# The pressure required for a chosen minimum direct gap in GaAlAs2 (R3m)

In this exercise, the pressure is varied until the minimum direct gap of GaAlAs2 (R3m) equals 1.465 eV within 0.007 eV. The values are calculated with r2SCAN using VASP. Calculations are available only at the following settings: 0, 0.5, 1, 1.5 and 2 GPa.

Starting at 2 GPa, we obtain 1.481 eV.

The first run was made at the extreme setting, and the value obtained is too high. Only settings on one side remain, so 1.5 GPa is taken next. It gives 1.444 eV.

We conclude that the target of 1.465 eV cannot be met with the available settings. It falls between the results for 1.5 GPa and 2 GPa, neighbours in the list, and both miss the tolerance. The closest result, 1.481 eV, belongs to 2 GPa. A linear fit between the two points reaches the target at about 1.78 GPa.